Problem: at which share of Ni replaced by Cu does the density of states near the Fermi level of SrNi2As2 (I4/mmm) reach 0.658 states/eV per atom, to within 0.010 states/eV per atom? We answer this with PBE calculations in CP2K. Keep in mind that calculations are available only at 0, 25, 50, 75 and 100 %, so the answer has to be one of these settings.

We start at 100 % and obtain 0.375 states/eV per atom. A value that is too low at an extreme setting leaves only one direction open. Accordingly, 50 % was examined next, and it gave 0.471 states/eV per atom. Not far enough yet. A run further along, at 25 %, yields 0.571 states/eV per atom. The linear estimate through the last two runs is about 3 %. At 0 %, the nearest setting available, the result is 0.656 states/eV per atom. This is within the tolerance, so the search stops here.

To close, the table shows all runs in the order in which they were made.

| share replaced (%) | DOS within 0.4 eV of the Fermi level (states/eV per atom) |
|---|---|
| 100 | 0.375 |
| 50 | 0.471 |
| 25 | 0.571 |
| 0 | 0.656 |